### Identifying a crystal among crystals that contain gallium with a required band gap

This brief records a search among 8 crystals that contain gallium for a band gap of 1.167 eV (tolerance 0.050 eV). Each candidate is calculated in turn with GPAW at the PBEsol level. The crystal structures had been relaxed beforehand with PBE.

The mean atomic mass of each candidate is already known and is listed below.

```
candidate           mean atomic mass (u)
Sr2GaAgO4 (P4/mmm)                 52.10
AlGa2As3 (Cm)                      65.20
Sc3AlGa2N6 (C2/m)                  32.11
YGa3N4 (Cm)                        44.26
MnGaNi2 (Heusler)                  60.51
Sc5GaN6 (C2/m)                     31.55
AlGaIn8As8P2 (Pm)                  83.83
Ga3InAs4 (P3m1)                    77.96
```

For crystals that contain gallium, previous results indicate that the band gap is mostly smaller where the mean atomic mass is higher. The choice of candidates is guided accordingly. Calculation begins with Ga3InAs4, which gives 0.000 eV. The result is too low, so a crystal with a lower mean atomic mass is taken next: YGa3N4, with a mean atomic mass of 44.26 u. It gives 1.194 eV. This is the crystal that was sought, and the search ends here.